# Matching a prescribed formation energy within a set of crystals of four elements

Which of 10 crystals of four elements has a formation energy of −0.86 eV/atom, within 0.07 eV/atom? I calculate the formation energy candidate by candidate with PBEsol in GPAW. The candidates and their known mean atomic masses:

```
candidate   structure  mean atomic mass (u)
BaCd2AsP         P4mm                 93.61
YSc2AlN4           P1                 32.73
Si7Ge3PbC5         Pm                 42.61
MgGa2Se2S2         C2                 55.12
ZnCdW2O6           R3                 64.15
FeNi5PdRe      P4/mmm                 80.24
Zr6AlSiC4       P-6m2                 54.20
In3SbAsP           Pm                 95.35
InNiAuPd         P3m1                119.23
ZrTi3SO7           Cm                 31.57
```

I guide the choice by a trend seen in earlier results for crystals of four elements: those with a higher mean atomic mass mostly have a higher formation energy.

I begin with ZrTi3SO7 and obtain a formation energy of −2.84 eV/atom. Since the result falls short of the target, I choose BaCd2AsP, with a higher mean atomic mass of 93.61 u. It yields −0.49 eV/atom. I estimate with a straight line through the last two results that the target lies at a mean atomic mass of about 83.84 u. The nearest remaining candidate, FeNi5PdRe (80.24 u), gives 0.03 eV/atom. The result for FeNi5PdRe went against the expected direction, so the mean atomic mass is not all that matters. I carry on with the search. With the result above the target, I go to a lower mean atomic mass and calculate Zr6AlSiC4 (54.20 u). It gives −0.87 eV/atom. That matches the target of −0.86 eV/atom within the tolerance, and I stop after four runs.